Young's modulus as a selection criterion for crystals of three elements

The 14 crystals of three elements considered here are calculated one at a time with PET-MAD-S 1.6 in UPET 0.3.1, until one gives a Young's modulus of 329.9 GPa within 10.0 GPa.

Earlier calculations give the mean nearest-neighbour distance of every candidate, as set out in the following table.

```json
[
  {"candidate": "InAgCl2", "structure": "R-3m", "mean nearest-neighbour distance (Å)": 2.88},
  {"candidate": "Al8As5P3", "structure": "Cm", "mean nearest-neighbour distance (Å)": 2.41},
  {"candidate": "Cd2AsCl", "structure": "R3m", "mean nearest-neighbour distance (Å)": 2.60},
  {"candidate": "Ge2SnN4", "structure": "P2_1/m", "mean nearest-neighbour distance (Å)": 1.86},
  {"candidate": "Ti3Al4Mo3", "structure": "Amm2", "mean nearest-neighbour distance (Å)": 2.53},
  {"candidate": "AlGa2Sb3", "structure": "I-4m2", "mean nearest-neighbour distance (Å)": 2.66},
  {"candidate": "In5Sb4As", "structure": "Imm2", "mean nearest-neighbour distance (Å)": 2.76},
  {"candidate": "Si4Ge7Sn3", "structure": "R3m", "mean nearest-neighbour distance (Å)": 2.47},
  {"candidate": "HfMo5N6", "structure": "P-6m2", "mean nearest-neighbour distance (Å)": 2.17},
  {"candidate": "LiAl2Cu", "structure": "P-3m1", "mean nearest-neighbour distance (Å)": 2.47},
  {"candidate": "Zr2SnN4", "structure": "Imma", "mean nearest-neighbour distance (Å)": 2.12},
  {"candidate": "Ca4S3O", "structure": "Pm-3m", "mean nearest-neighbour distance (Å)": 2.77},
  {"candidate": "TlAgS2", "structure": "I-42d", "mean nearest-neighbour distance (Å)": 2.55},
  {"candidate": "YSc2N3", "structure": "C2/m", "mean nearest-neighbour distance (Å)": 2.26}
]
```

Earlier results for crystals of three elements show that those with a larger mean nearest-neighbour distance mostly have a lower Young's modulus. This guides the choice of candidate.

The first candidate is Ca4S3O, with a Young's modulus of 114.8 GPa.

The value lies below the target, so YSc2N3, whose mean nearest-neighbour distance of 2.26 Å is smaller, is calculated next, giving 328.9 GPa.

The result falls within the tolerance of the target, so this is the crystal being sought.